### Locating a crystal with a chosen band gap among crystals of three elements

Aim of this experiment: find, among 13 crystals of three elements, one with a band gap of 0.653 eV (tolerance 0.050 eV). Method: SG4 in VASP, one candidate after the other.

The following table gives, for each candidate, the mean nearest-neighbour distance as found in earlier calculations.

| candidate | structure | mean nearest-neighbour distance (Å) |
|---|---|---|
| CdPbAs2 | I-42d | 2.654 |
| CuSiP2 | I-42d | 2.239 |
| MgGa2O4 | spinel | 1.979 |
| Al2AsN | Cm | 2.037 |
| AlInS2 | C2/c | 2.432 |
| AlInPt6 | P4/mmm | 2.732 |
| Ti4CN2 | I4/mmm | 2.066 |
| Ga3AlAs4 | R3m | 2.448 |
| MgGeSb2 | I-42d | 2.682 |
| Ga2In5Sb7 | R3m | 2.745 |
| Ga3In2As5 | Imm2 | 2.480 |
| MgHfN2 | I4_1/amd | 2.183 |
| AlCuTe2 | Pmn2_1 | 2.543 |

Among crystals of three elements, a larger mean nearest-neighbour distance mostly goes with a smaller band gap, as earlier results show. We use this to choose which candidate to calculate.

1. We begin with Ga3In2As5. Result: 0.000 eV.
2. We are below the target and go to a smaller mean nearest-neighbour distance: the calculation for CuSiP2, with a mean nearest-neighbour distance of 2.239 Å, yields 0.000 eV.
3. That is too low, so a crystal with a smaller mean nearest-neighbour distance is next: Al2AsN, with a mean nearest-neighbour distance of 2.037 Å. It gives 1.242 eV.
4. A straight line through the two latest points gives a mean nearest-neighbour distance of about 2.133 Å. The nearest candidate left is MgHfN2 (2.183 Å), which gives 0.683 eV.

Hence this crystal is the one we set out to find, and the search ends.